This part of the data set asks which of 10 crystals that contain vanadium has a mean nearest-neighbour distance of 1.95 Å, within 0.02 Å. The mean nearest-neighbour distance is calculated for one candidate at a time with PET-OMat-S in UPET 0.3.1. Below, the candidates are listed with their mean atomic mass, which did not need to be calculated for the search.

```
candidate          mean atomic mass (u)
VAuGeC (R3m)                       83.1
K2TaVO6 (P4mm)                     40.6
VCo4Ni3Si4 (Pm)                    47.9
HfVRu2O8 (P-4m2)                   46.6
Sc2V2SiGe (P4mm)                   48.8
VN (P-62m)                         32.5
Ca2VMnO6 (P4/mmm)                  28.2
Hf2TiVO8 (C2/m)                    48.6
Nb3V3Fe2 (R3m)                     67.9
Li2VSbO6 (P4/m)                    28.3
```

Within crystals that contain vanadium, previous results show a link between the two properties: a higher mean atomic mass mostly means a larger mean nearest-neighbour distance. The next candidate is chosen with this in mind.

For the first candidate, HfVRu2O8, the calculation gives 1.98 Å.

That is above the target. The next candidate therefore has a lower mean atomic mass: K2TaVO6, at 40.6 u, which gives 2.03 Å.

K2TaVO6 did not follow the rule of thumb: its result lies further from the target. The mean atomic mass is therefore not all that matters. The search goes on. To bring the result down, the search picks a crystal with a lower mean atomic mass: VN (32.5 u). It gives 1.94 Å.

It matches the target of 1.95 Å, so the search ends here.